This section searches 14 crystals of space group P3m1 that contain molybdenum for a density of states near the Fermi level of 0.99 states/eV per atom within 0.03 states/eV per atom. Each candidate is calculated in turn with PBEsol in VASP 6.6.1. Earlier calculations give the mean nearest-neighbour distance of each candidate, as the following table lists.

```
candidate  mean nearest-neighbour distance (Å)
TaMoN                                    2.122
MnMoSeS                                  2.362
HfMoN                                    2.143
TaWMoAs3                                 2.552
TaWMo3P5                                 2.450
CoPtMo2                                  2.601
Ti3Cu5Mo2                                2.610
HfTi2MoN4                                2.129
Nb2MoCN2                                 2.187
WMoSi2C4                                 1.918
ZrTiMo2N4                                2.144
Re7Mo3                                   2.716
Co2RhMo                                  2.501
TiNbMo2N4                                2.140
```

For crystals of space group P3m1 that contain molybdenum, earlier results link a larger mean nearest-neighbour distance to a mostly higher density of states near the Fermi level, and the search relies on this link.

1. The search starts at TaMoN, whose density of states near the Fermi level is 0.61 states/eV per atom.
2. We continue with TaWMo3P5, whose mean nearest-neighbour distance is larger at 2.450 Å, because the last result is too low. This yields 0.39 states/eV per atom.
3. Contrary to the rule of thumb, TaWMo3P5 takes the result further from the target, which shows that the mean nearest-neighbour distance is not all that counts. To bring the result up, we take a crystal with a larger mean nearest-neighbour distance, namely Re7Mo3 at 2.716 Å. Its result is 0.98 states/eV per atom.

With this value within the tolerance, the search has found its crystal after three runs.